**Matching a set transverse speed of sound across crystals of space group Imma**

This entry searches 11 crystals of space group Imma for a transverse speed of sound of 2.870 km/s. A deviation of 0.080 km/s is accepted. Each candidate is calculated in turn with r2SCAN in the unnamed code.

The volume per atom of every candidate is known from earlier calculations. It is listed below.

| candidate | volume per atom (Å³) |
|---|---|
| YAlO3 | 10.117 |
| Ca3GeS | 28.427 |
| Ca3SiSe | 30.928 |
| ZnAlGaO4 | 9.867 |
| Ca3SiS | 28.348 |
| ScZnAlO4 | 10.633 |
| SnSeS | 25.445 |
| La2ZrHfO7 | 14.292 |
| MgGa2O4 | 10.093 |
| Mg2SnO4 | 11.538 |
| ZnAlInO4 | 11.060 |

Among crystals of space group Imma, a larger volume per atom mostly goes with a lower transverse speed of sound. This rule comes from earlier results. It is used to pick the next candidate. The search starts with ScZnAlO4. The result is 4.495 km/s. This is above the target. The next candidate should have a larger volume per atom. The choice is Ca3SiS (28.348 Å³), which gives 2.917 km/s. The crystal matches the target within the tolerance. No further candidates are needed.